### The bulk modulus of ZnS (zinc blende) as a function of share of Zn replaced by Mg

At which share of Zn replaced by Mg does the bulk modulus of ZnS (zinc blende) come to 74.68 GPa, within 1.00 GPa? We answer this with PBEsol calculations in VASP 6.6.1. Runs are available at 0, 25, 50, 75 and 100 % and at no other setting.

Our first run uses 100 % and returns 58.48 GPa. The opening run at the edge of the range returns a value below the target. That leaves settings on one side only, and 50 % comes next, with a result of 67.88 GPa.

A straight line through the two latest points meets the target near 14 %. At 25 %, the closest available setting, we obtain 72.13 GPa. From the last two runs, a linear estimate puts the target at about 10 %. The run at 0 %, the nearest available setting, returns 79.20 GPa. Settings 0 % and 25 % are neighbours, and their results enclose the target of 74.68 GPa. Neither result lies within the tolerance, so the search stops without a match. The nearest result belongs to 25 % (72.13 GPa), and a straight line between the two reaches 74.68 GPa at roughly 16 %.